The volume per atom of crystals that contain bismuth and the choice of a candidate

Which of 10 crystals that contain bismuth has a volume per atom of 22.61 Å³, within 0.60 Å³? The volume per atom is calculated with MACE-MPA-0 in MACE for one candidate at a time.

The search can draw on the mean atomic mass of each candidate, already known and given in the table below.

| candidate | structure | mean atomic mass (u) |
|---|---|---|
| TlBiSeO | C2/m | 127.08 |
| CsNaCd8Bi6 | Pmmm | 144.32 |
| NaBiO2 | C2/m | 65.99 |
| Ni4Bi3Sb | P-3m1 | 122.93 |
| BaMn2Bi2 | I4/mmm | 133.03 |
| KFe2BiAs | I4mm | 86.94 |
| FeRuBi2O6 | Pmm2 | 67.09 |
| AlGa2InBi2As2 | Pm | 106.13 |
| TaBi2PO8 | Cm | 63.16 |
| Li6BiAs | P4/mmm | 40.69 |

Previous results for crystals that contain bismuth show mean atomic mass and volume per atom rising mostly together, those with a higher mean atomic mass having a larger volume per atom. This guides the selection.

The first candidate is BaMn2Bi2, whose volume per atom comes out as 28.03 Å³. This is too high, so a crystal with a lower mean atomic mass comes next: AlGa2InBi2As2, with a mean atomic mass of 106.13 u. It gives 29.86 Å³. The value for AlGa2InBi2As2 departs from the target, which the rule of thumb did not predict. The mean atomic mass is thus not all that counts, and the search proceeds. Since the value is too high, FeRuBi2O6 is chosen next for its lower mean atomic mass of 67.09 u. It yields 14.62 Å³. A straight line through the last two results suggests a mean atomic mass near 87.56 u. KFe2BiAs, at 86.94 u, is the nearest remaining candidate and yields 22.59 Å³. This crystal is therefore the one sought, and the search ends.